## Volume per atom of Ge6Te2Se3S (C2/m) as a function of pressure

At which pressure does the volume per atom of Ge6Te2Se3S (C2/m) reach 22.154 Å³, within 0.080 Å³? Calculations with r2SCAN in VASP answer this. Runs are possible only at 0, 1.5, 3 and 4.5 GPa.

The search begins with a run at 0 GPa, which gives 23.363 Å³.

The current value is too high. The next setting follows from physics, because pressure lowers the volume per atom. We choose 3 GPa. It yields 22.186 Å³.

The result lies within the tolerance. No further runs are needed.